Aim: find among 10 crystals that contain hafnium one whose Debye temperature is 600.92 K, within 10.00 K. Candidates are run one by one with PET-OMat-S in UPET.

From earlier work, the mean nearest-neighbour distance of each candidate is as follows.

```
candidate      structure  mean nearest-neighbour distance (Å)
ZrHf2WC4            C2/m                                 2.26
BaHfPCl              R3m                                 2.77
HfVO4             I4_1md                                 1.97
Hf3NbFe8            P3m1                                 2.56
Hf2TiNbSi4          Pmmm                                 2.63
Hf3VWC5              R3m                                 2.22
HfNbSi2             R-3m                                 2.61
HfAlCu      half-Heusler                                 2.59
HfTi7N8             P2/m                                 2.12
HfNiGe      half-Heusler                                 2.53
```

As a guide: in earlier results for crystals that contain hafnium, a larger mean nearest-neighbour distance usually came with a lower Debye temperature. A first run on Hf2TiNbSi4 returns a Debye temperature of 323.47 K. Too low. Moving to a smaller mean nearest-neighbour distance, we try Hf3VWC5 (2.22 Å), which gives 564.07 K. The last two results, joined by a straight line, point to a mean nearest-neighbour distance of about 2.16 Å. Running HfTi7N8 (2.12 Å), the nearest remaining, gives 742.13 K. Stopping here. The target was 600.92 K, and the results together with the guiding rule put the mean nearest-neighbour distance between 2.12 Å and 2.22 Å. No candidate still to be tried falls within that window. The nearest we got was Hf3VWC5's value of 564.07 K.